Si4Ge2SnC3 (P3m1): vary pressure until the lattice parameter a is 3.435 Å (tolerance 0.005 Å). Calculated with GFN1-xTB using tblite. Runs are available only at 0, 2.5, 5 and 10 GPa.

The first calculation, at 0 GPa, gives 3.541 Å. Because pressure usually shortens the lattice parameters, a value that is too high calls for a step toward 5 GPa. Run at 5 GPa: 3.485 Å. From a linear fit to the last two runs, target near 9.5 GPa. Closest setting 10 GPa gives 3.435 Å. That meets the tolerance. No further runs needed.